**Matching a target bulk modulus within crystals that contain hafnium**

Which of 10 crystals that contain hafnium has a bulk modulus of 222 GPa, within 7 GPa? You calculate the bulk modulus for one candidate at a time with PET-MAD-S 1.6 in UPET.

We start from known values. The next table gives the formation energy of each candidate from earlier work.

| candidate | structure | formation energy (eV/atom) |
|---|---|---|
| Hf2TiN2 | P2/m | -1.5938 |
| Hf2Te2H3F | Fmmm | -0.7597 |
| HfTi3Si8 | C222 | -0.4965 |
| HfMoP2 | Imm2 | -1.0079 |
| HfZnP2 | R3m | -0.5493 |
| YHfC2 | R-3m | -0.6142 |
| HfTi2NbN4 | P4mm | -1.7504 |
| Hf5C2N3 | I4/mmm | -1.6539 |
| Hf2AsP | P6_3/mmc | -1.3482 |
| Hf2MoN3 | P-3m1 | -1.3980 |

Past results for crystals that contain hafnium guide the search. In these crystals a higher formation energy mostly means a lower bulk modulus. HfTi3Si8 comes first, with a bulk modulus of 130 GPa. To raise the value, you take Hf2AsP, with a lower formation energy (-1.3482 eV/atom), and obtain 139 GPa. The result lies below the target. You move to a lower formation energy and pick HfTi2NbN4 (-1.7504 eV/atom), which yields 234 GPa. Joining the last two results by a straight line, you expect the target at a formation energy of about -1.6996 eV/atom. You pick Hf5C2N3, at -1.6539 eV/atom, and get 222 GPa. That matches the target of 222 GPa, and the search ends after four runs.